Task: find the strain along [0001] under uniaxial stress at which the minimum direct gap of Al2AsP (P3m1) reached 1.83 eV, within 0.01 eV. Calculations were run with PBE in FLEUR. Structures used here came from an earlier relaxation with PBEsol. Settings available for the runs: -2.4, -1.6, -0.8 and 0 %. Nothing in between could be run.

Started at -0.8 %. Result: 1.89 eV.

Since the value was too high and one run gave no direction, the next run was placed at 0 %. Result: 1.94 eV.

The last two results, joined by a straight line, put the target near -1.76 %. The next run was at -1.6 %, the closest available, and gave 1.83 eV.

The run at -1.6 % gave 1.83 eV, which met the target of 1.83 eV. This took three runs.